**Finding the pressure at which FePt (P4/mmm) reaches a target volume per atom**

At which pressure does the volume per atom of FePt (P4/mmm) reach 13.0 Å³, within 0.1 Å³? Calculations with PBE in the unnamed plane-wave code are used to find it. The available settings are -2, 0, 1.8, 4.2, 9, 18, 30, 45 and 60 GPa, and runs at any other setting are not possible.

A first calculation at 1.8 GPa yields 13.9 Å³.
The search moves to 30 GPa, because the value is too high and pressure lowers the volume per atom. At 30 GPa the result is 12.5 Å³.
From the last two runs, a linear estimate gives roughly 19.9 GPa. The closest setting that can be used is 18 GPa. It yields 13.0 Å³.
That meets the target of 13.0 Å³. Search complete.